Screening of crystals of space group P4/mmm for a chosen value of the longitudinal speed of sound

Which of 11 crystals of space group P4/mmm reaches a longitudinal speed of sound of 3.5 km/s within 0.1 km/s? I address this with r2SCAN calculations in the unnamed code, one candidate after another.

I use the known mean atomic mass of the candidates, given below, to guide the search.

\begin{tabular}{lr}
\hline
candidate & mean atomic mass (u) \\
\hline
Ta2AlCu & 113.11 \\
GaPd5P & 90.40 \\
WMoSi2Ge2 & 80.20 \\
RhRu & 101.99 \\
In2TeSe & 109.05 \\
AlCo2W & 82.17 \\
TiAl2Rh & 51.19 \\
Ti2AlCu & 46.57 \\
AgRu3 & 102.77 \\
HfVB2 & 62.76 \\
NbMo & 94.43 \\
\hline
\end{tabular}

I guide the selection by a trend seen in earlier results for crystals of space group P4/mmm: a higher mean atomic mass mostly comes with a lower longitudinal speed of sound.

1. A first calculation for GaPd5P yields 5.2 km/s.
2. The result exceeds the target. I therefore choose In2TeSe, whose mean atomic mass is higher at 109.05 u, and obtain 3.5 km/s.

This crystal matches the target of 3.5 km/s within the tolerance, so it is the one I was looking for. The search took two runs.